The question here is at which biaxial strain in the (001) plane the minimum direct gap of YScGa2O6 (P2_1/c) comes within 0.01 eV of 2.33 eV. I answered it with PBEsol calculations in CP2K. Calculations are possible at -3, -2, -1 and 0 % only, and at no other setting.

A first calculation at 0 % gives 2.24 eV. At the extreme setting used first, the result was too low. I therefore turned to the remaining side and ran −1 %, which gives 2.32 eV. I accepted this value, since it lies within the tolerance, and made no further runs.